Finding the strain along [110] under uniaxial stress that gives GeO2 (rutile) a chosen volume per atom

Problem: find the strain along [110] under uniaxial stress for which the calculated volume per atom of GeO2 (rutile) lies within 0.008 Å³ of 9.382 Å³. Method: rigid-ion Morse, in LAMMPS 22 Jul 2025. Only the following settings are available for runs: -0.75, 0, +0.75 and +1.5 %.

Starting at 0 %, we find 9.404 Å³.

The value so far is too high. Since stretching a crystal usually gives it more volume, the next setting should be −0.75 %. The run at −0.75 % gives 9.362 Å³.

Between −0.75 % and 0 %, which are adjacent settings, the result crosses the target of 9.382 Å³. Neither of them is within the tolerance, however. Of the two, −0.75 % comes closest with 9.362 Å³. Drawing a straight line between the two results, we would expect the target at about −0.39 %.